# Selecting crystals that contain mercury by band gap

Goal: find, among 11 crystals that contain mercury, a crystal whose band gap is within 0.1 eV of 1.5 eV. The band gap of each candidate is calculated separately with HSE06@PBE in GPAW 26.7.0. Lattice parameters and atomic positions were fixed at the values from a PBE relaxation.

The mean atomic mass of each candidate, known beforehand, is listed here.

```
candidate    structure  mean atomic mass (u)
MgHgF4            Cmmm                    50
Rb2CdHgF6        Fm-3m                    60
ZnHgF4        I4_1/amd                    57
Mg2Cd2HgSe5       P3m1                    87
BeCd2HgTe4          Pm                   118
MgHg3SeS3           Pm                   100
ZrHgB2O6           R-3                    41
HgSO4            F-43m                    49
Cs2CdHgCl6       Fm-3m                    79
ZnHgSeS           P3m1                    94
Cd3HgS4             Cm                    83
```

The search draws on a trend seen earlier for crystals that contain mercury: a higher mean atomic mass mostly comes with a smaller band gap.

We start with HgSO4: 3.6 eV. Too high. Next is Mg2Cd2HgSe5, whose mean atomic mass is higher at 87 u. Result: 1.0 eV. Joining the last two results by a straight line gives a mean atomic mass of roughly 80 u. Among those left, Cs2CdHgCl6 is nearest at 79 u. It yields 1.7 eV. Linear estimate from the last two results: a mean atomic mass of about 81 u. Nearest remaining candidate: Cd3HgS4 (83 u). Result: 1.5 eV. The search ends with Cd3HgS4, whose value of 1.5 eV is within tolerance.